## Tuning the density of states near the Fermi level of ThLuAl6 (P-6m2) by thickness of a film with (11-20) faces

Using r2SCAN in VASP 6.6.1, we search for the thickness of a film with (11-20) faces at which ThLuAl6 (P-6m2) has a density of states near the Fermi level of 0.71 states/eV per atom, to within 0.02 states/eV per atom. Calculations are available only at 6.3, 9.4, 12.6 and 15.7 Å.

We begin at 9.4 Å, which gives 0.49 states/eV per atom. The result lies below the target. To establish the direction, a second run at 6.3 Å is needed, and it gives 0.72 states/eV per atom. The result meets the target of 0.71 states/eV per atom within the tolerance, ending the search after two runs.